Choice of pressure for a target lattice parameter b of Ba2ZrTiO6 (Pmm2)

For Ba2ZrTiO6 (Pmm2), the pressure giving a lattice parameter b of 8.1699 Å (within 0.0080 Å) is determined by MACE-MPA-0 calculations in MACE. Results can be obtained for 0, 3, 6, 9 and 12 GPa, but not for intermediate or other settings.

The first run, at 0 GPa, gives 8.2096 Å. The result so far is too high. The search continues on the side indicated by the fact that pressure usually shortens the lattice parameters, with 3 GPa giving 8.1663 Å. This satisfies the target within tolerance, and the search ends.